### Selecting from crystals of space group P4/mmm by formation energy

The task is to find, among 9 crystals of space group P4/mmm, a crystal whose formation energy is −2.3630 eV/atom, to within 0.0300 eV/atom. Each candidate is calculated in turn with MS2 in VASP. We begin with what is already known. Earlier calculations provide the mean nearest-neighbour distance for every candidate, and these values are collected here.

| candidate | mean nearest-neighbour distance (Å) |
|---|---|
| ZnNi | 2.48 |
| TiAl3Ni2 | 2.53 |
| NbAl3Ni2 | 2.53 |
| NbMo2 | 2.75 |
| TiNbRu2 | 2.66 |
| Ag3Au | 2.86 |
| SrCaSn2O6 | 2.18 |
| TiIn | 2.96 |
| Al3Ni2Pt | 2.51 |

Since earlier results for crystals of space group P4/mmm show that a larger mean nearest-neighbour distance mostly goes with a higher formation energy, we can use the mean nearest-neighbour distance to guide the choice. Our first choice is ZnNi, and its formation energy turns out to be −0.2393 eV/atom. Too high. SrCaSn2O6, with a smaller mean nearest-neighbour distance of 2.18 Å, comes next. It yields −2.3820 eV/atom. Since the result lies within the tolerance of the target, this is the crystal we were searching for.